**Which strain along [100] under uniaxial stress yields the wanted maximum zone-centre phonon frequency without LO shift in ScAl2GaN4 (P4mm)**

The goal is the strain along [100] under uniaxial stress at which ScAl2GaN4 (P4mm) has a maximum zone-centre phonon frequency without LO shift of 722 cm⁻¹, to within 1 cm⁻¹. Each run uses PBE in Quantum ESPRESSO 7.5. The choice of setting is limited to -3, -2, -1 and 0 %.

The first run, at 0 %, gives 731 cm⁻¹. The value from the first run is too high. That run used an extreme setting, so every remaining setting lies on one side. We try -1 % next and get 727 cm⁻¹. A straight line through the last two runs reaches the target near -2.2 %. The nearest available setting is -2 %, which gives 722 cm⁻¹. That is within the tolerance, so no further run is needed. Total: three runs.